The density across crystals of space group I-42d: finding a match

Here the question is which crystal among 15 crystals of space group I-42d reaches a density of 4.34 g/cm³, within 0.09 g/cm³. We calculate the density candidate by candidate with r2SCAN in VASP 6.6.1. The following table shows the known mean atomic mass of all candidates.

| candidate | mean atomic mass (u) |
|---|---|
| ZnGeAs2 | 72.0 |
| SiS2 | 30.7 |
| CaPbP2 | 77.3 |
| Ga2SnTe | 96.4 |
| GaAgTe2 | 108.2 |
| SnS2 | 60.9 |
| SrSiAs2 | 66.4 |
| ZnGeP2 | 50.0 |
| GeS2 | 45.6 |
| Ge2SiN4 | 32.8 |
| BeSiN2 | 16.3 |
| AgGaS2 | 60.4 |
| BSi2As | 35.5 |
| B2SeC | 28.2 |
| SiSe2 | 62.0 |

Among crystals of space group I-42d, earlier results show that the density is mostly higher when the mean atomic mass is higher, which gives us a sensible order in which to test the candidates.

1. We start with GeS2, whose density comes out as 3.12 g/cm³.
2. Because the value is below the target, we look for a higher mean atomic mass and take CaPbP2 (77.3 u). Its result is 4.39 g/cm³.

This is the crystal we wanted, found after two runs.